We looked for the biaxial strain in the (001) plane that brings the density of Sc3InN4 (Cmmm) to 5.650 g/cm³ (tolerance 0.020 g/cm³), calculating with PBEsol in VASP. The settings open to us are limited to -2.4, -1.2, 0, +1.2 and +2.4 %.

Starting at 0 %, we obtain 5.494 g/cm³. So far the result is too low, and stretching a crystal usually lowers its density. That points to −1.2 %, which gives 5.593 g/cm³. The last two points, joined by a straight line, meet the target at about −1.9 %. We used −2.4 %, the nearest setting, which gives 5.692 g/cm³. No setting meets the tolerance. The target of 5.650 g/cm³ lies between the results for the neighbouring settings −2.4 % and −1.2 %, but neither is close enough. The closer is −2.4 %, at 5.692 g/cm³. A straight line between the two results reaches the target at about −1.9 %.